The aim is to find the biaxial strain in the (001) plane at which the strain normal to the plane of Zr4HfV2N7 (Cm) reaches 1.4 %, within 0.1 %. This is determined by a series of PET-MAD-S 1.6 calculations in UPET 0.3.1. Within this study, a crystal can be evaluated at -2, -1, +1 and +2 % only.

The initial setting is +2 %. This gives −1.3 %. So far the value is too low. It is known that a crystal that is stretched in a plane usually gets thinner across it. The search therefore moves to +1 %, and the result is −0.7 %.

Drawing a straight line through the two most recent points, one expects the target at roughly −2.5 %. The run at −2 %, the nearest available setting, gives 1.5 %. The target of 1.4 % is thereby met within the tolerance, and the search stops here.